For Mo4Te3Se5 (P3m1), the biaxial strain in the (0001) plane was sought at which the mean nearest-neighbour distance equals 2.605 Å, within 0.001 Å. The answer was obtained from PET-OMat-S+D3(BJ) calculations in UPET. Runs can only be carried out at the following settings: 0, +1.2, +2.4 and +3.6 %.

At +2.4 %, the first run gave 2.596 Å.

The run so far gave a value that is too low, and stretching a crystal usually moves its atoms apart. This points towards +3.6 %, which was run next and gave 2.605 Å. This agrees with the target of 2.605 Å within the tolerance. In total, two runs were made.